**Target in-plane stress of HfTiO4 (P2_1) and the corresponding biaxial strain in the (001) plane**

We require the biaxial strain in the (001) plane that brings the in-plane stress of HfTiO4 (P2_1) to 2.846 GPa (tolerance 0.700 GPa). Runs were made with VASP at the PBEsol level. The settings that can be calculated are -1.6, -0.8, +0.8 and +1.6 %. Values in between cannot be run.

The first run, at +1.6 %, gives 6.311 GPa.

It is known that more stretching needs more tensile stress. As the present value is too high, the next run uses +0.8 %, which returns 3.271 GPa. This is within tolerance of the target, so the search ends after two runs.